**Finding the strain along [001] under uniaxial stress at which InBN2 (P-4m2) attains a chosen volume per atom**

At what strain along [001] under uniaxial stress does InBN2 (P-4m2) reach a volume per atom of 10.160 Å³, within 0.008 Å³? I addressed this with a series of SevenNet-l3i5+D3(BJ) calculations in SevenNet. Calculations can be carried out only at the following settings: -1.5, 0, +1.5 and +3 %.

I began at 0 % and obtained 10.109 Å³. It is known that stretching a crystal usually gives it more volume. As my value so far was too low, I moved to +3 %, where the calculation gave 10.227 Å³. From a linear estimate through the last two points, the target should lie at roughly +1.3 %. I chose +1.5 % as the nearest available setting, which gave 10.165 Å³. With this value inside the tolerance, I stopped the search after three runs in total.

The table below lists all the runs described above in the order in which I carried them out.

```
strain (%),volume per atom (Å³)
0,10.109
3,10.227
1.5,10.165
```